Calculations with r2SCAN (VASP) are used to find the strain along [100] under uniaxial stress that brings the minimum direct gap of ZnCdW2O8 (P2) to 3.352 eV, within 0.004 eV. Calculations are available only at the following settings: -1.6, -0.8, 0, +0.8 and +1.6 %.

An initial run at 0 % gives 3.388 eV.

Since the value is too high and its dependence on the setting is unknown, a second point at +1.6 % is calculated: 3.431 eV.

A linear fit to the two most recent results places the target near -1.34 %. At -1.6 %, the nearest setting available, the result is 3.349 eV.

This agrees with the target within the tolerance. The search ends after three runs.